Matching a required density within a set of crystals of space group P6/mmm

The search covers 9 crystals of space group P6/mmm and stops at one whose density is 6.95 g/cm³, within 0.30 g/cm³. Calculations use BLYP in VASP, one candidate per run. The table below gives the known mean atomic mass for every candidate.

| candidate | mean atomic mass (u) |
|---|---|
| LaYRh6Sn4 | 110.0 |
| MnB2 | 25.5 |
| WB2 | 68.5 |
| MgB2 | 15.3 |
| TaB2 | 67.5 |
| YB2 | 36.8 |
| MoB2 | 39.2 |
| LaYRu6Sn4 | 109.1 |
| LaYCo6Sn4 | 88.0 |

Earlier results for crystals of space group P6/mmm show that those with a higher mean atomic mass mostly have a higher density. The search uses this to choose the next candidate.

First calculated is MnB2. Its density comes out as 5.40 g/cm³. Since the value is below the target, a crystal with a higher mean atomic mass is chosen next. This is MoB2, at 39.2 u, and it gives 7.12 g/cm³. That is within the tolerance, which ends the search with this crystal.